Runs with r2SCAN+D3(BJ) in VASP 6.6.1 determine at which strain along [0001] under uniaxial stress the band gap of Cd5Te2SeS2 (R3m) equals 0.464 eV, within 0.005 eV. The crystal structures come from a prior relaxation with r2SCAN. The search is limited to the settings -2.25, -1.5, -0.75 and 0 %.

A first run at 0 % returns 0.435 eV. An extreme setting gives the first value, and that value is too low. The search therefore continues on the one remaining side with -0.75 %, which returns 0.467 eV. The target of 0.464 eV is met within the tolerance, so no further run is needed.